Question: which of 9 crystals of the WC type has a Fermi velocity of 6.26 ×10⁵ m/s, within 0.20 ×10⁵ m/s? The Fermi velocity is calculated for one candidate at a time with revPBE in FLEUR. The structures used here were first relaxed with PBEsol. Listed below, the mean atomic mass of every candidate, known beforehand.

| candidate | mean atomic mass (u) |
|---|---|
| NiCu | 61.12 |
| CoPt | 127.01 |
| WN | 98.92 |
| ErNb | 130.08 |
| NbP | 61.94 |
| CoPd | 82.68 |
| ErHf | 172.88 |
| MoN | 54.98 |
| NiPt | 126.89 |

The choice of candidate relies on earlier results for crystals of the WC type, in which a higher mean atomic mass mostly came with a lower Fermi velocity.

Starting with ErHf, the Fermi velocity comes out as 0.58 ×10⁵ m/s. Being below the target, this result points to a crystal with a lower mean atomic mass. NbP, whose mean atomic mass is 61.94 u, gives 3.16 ×10⁵ m/s. Since the value is below the target, MoN follows, with its lower mean atomic mass of 54.98 u. It gives 6.33 ×10⁵ m/s. That matches the target within tolerance. The search ends with this crystal.